**A screen of indium-doped crystals for a chosen change in volume per atom**

The goal is a change in volume per atom of 2.24 %, within 0.20 %, among 13 indium-doped crystals. Each candidate is calculated in turn, using LDA in CP2K. Earlier calculations give the distance to the site's neighbours of each candidate, listed below.

```json
[
  {"candidate": "Bi4Se3", "crystal structure": "R-3m", "defect": "In-doped, cell of 28 atoms", "mean distance to neighbours (Å)": 2.8450},
  {"candidate": "SnPb3S4", "crystal structure": "Cmmm", "defect": "In-doped, cell of 32 atoms", "mean distance to neighbours (Å)": 2.8866},
  {"candidate": "GeSiC2", "crystal structure": "P-4m2", "defect": "In-doped, cell of 32 atoms", "mean distance to neighbours (Å)": 2.1312},
  {"candidate": "Sc2AlGaN4", "crystal structure": "I-4", "defect": "In-doped, cell of 32 atoms", "mean distance to neighbours (Å)": 2.1302},
  {"candidate": "ZnPbS2", "crystal structure": "R-3m", "defect": "In-doped, −4.5% biaxial strain in the (0001) plane, cell of 32 atoms", "mean distance to neighbours (Å)": 2.4285},
  {"candidate": "Ge2As2Te5", "crystal structure": "P-3m1", "defect": "In-doped, cell of 36 atoms", "mean distance to neighbours (Å)": 2.9863},
  {"candidate": "SiGeO4", "crystal structure": "I-4", "defect": "In-doped, +2.25% biaxial strain in the (001) plane, cell of 24 atoms", "mean distance to neighbours (Å)": 2.0060},
  {"candidate": "Si7Ge", "crystal structure": "Amm2", "defect": "In-doped, cell of 32 atoms", "mean distance to neighbours (Å)": 2.5182},
  {"candidate": "Mo4Te5Se3", "crystal structure": "P3m1", "defect": "In-doped, cell of 36 atoms", "mean distance to neighbours (Å)": 2.8466},
  {"candidate": "SiS2", "crystal structure": "CdI2 type", "defect": "In-doped, cell of 27 atoms", "mean distance to neighbours (Å)": 2.5069},
  {"candidate": "MgAg2SnTe4", "crystal structure": "I-42m", "defect": "In-doped, cell of 40 atoms", "mean distance to neighbours (Å)": 2.8236},
  {"candidate": "Si4SnC5", "crystal structure": "P3m1", "defect": "In-doped, cell of 40 atoms", "mean distance to neighbours (Å)": 2.1114},
  {"candidate": "Si3Ge6SnPb2", "crystal structure": "P31m", "defect": "In-doped, cell of 36 atoms", "mean distance to neighbours (Å)": 2.5466}
]
```

Guiding the search is a trend seen earlier in indium-doped crystals, whose members with a larger distance to the site's neighbours mostly show a smaller change in volume per atom. The first candidate is In-doped ZnPbS2, with a change in volume per atom of 0.59 %. Below target, so we choose a smaller distance to the site's neighbours. In-doped SiGeO4 (2.0060 Å) gives 3.30 %. The linear estimate from the last two results is a distance to the site's neighbours of about 2.1713 Å. In-doped GeSiC2, with 2.1312 Å, is nearest among those left and gives 2.23 %. Here the search ends, since this is the crystal that was looked for.